**Determination of the biaxial strain in the (001) plane at which Pd4Si3Ge (Pm) attains a given volume per atom**

For Pd4Si3Ge (Pm), the volume per atom depends on the biaxial strain in the (001) plane. The aim is to find the setting that gives 15.048 Å³ within a tolerance of 0.030 Å³, and PBEsol calculations in Quantum ESPRESSO are used for this. It is assumed that runs are possible at 0, +1.2, +2.4 and +3.6 % and at no other settings.

The search is begun at 0 %, where 14.877 Å³ is found. It is known that stretching a crystal usually gives it more volume. With the current value too low, the setting is therefore moved to +2.4 %, and 15.232 Å³ is obtained.

If the last two points are joined by a straight line, the target is met at roughly +1.2 %. At +1.2 %, the nearest setting that can be used, the result is 15.054 Å³. The target of 15.048 Å³ is thus met within the tolerance, and the search is complete after three runs.